# Finding a crystal with a chosen density among crystals that contain thallium

The question is which of 11 crystals that contain thallium has a density of 3.15 g/cm³, within 0.40 g/cm³. The density is calculated with PBE in VASP 6.6.1, one candidate at a time. The mean atomic mass of each candidate, known in advance, is listed here.

```
candidate    structure  mean atomic mass (u)
TlCl5           P6/mmm                  63.6
TlB          rock salt                 107.6
Ta2Tl      cubic Laves                 188.8
TlHg3S2           Pmm2                 145.0
Tl2Sn2H5        P4/mmm                  72.4
Tl3F2             R-3m                 130.2
TlPt            P6/mmm                 199.7
TlMo4F          P4/mmm                 101.2
Tl2Os             R-3m                 199.7
TlTe3            Fm-3m                 146.8
Na3TlCl4            C2                  51.9
```

Earlier results for crystals that contain thallium show that those with a higher mean atomic mass mostly have a higher density. That is a useful guide when choosing the next candidate. For TlTe3, the first one tried, the density is 8.19 g/cm³. Too high. A lower mean atomic mass should help, so Tl2Sn2H5 is next, with a mean atomic mass of 72.4 u, and it gives 7.46 g/cm³. We are above the target, so I chose Na3TlCl4, which has a lower mean atomic mass (51.9 u). The calculation gives 3.21 g/cm³. So this crystal is the one, found after three runs.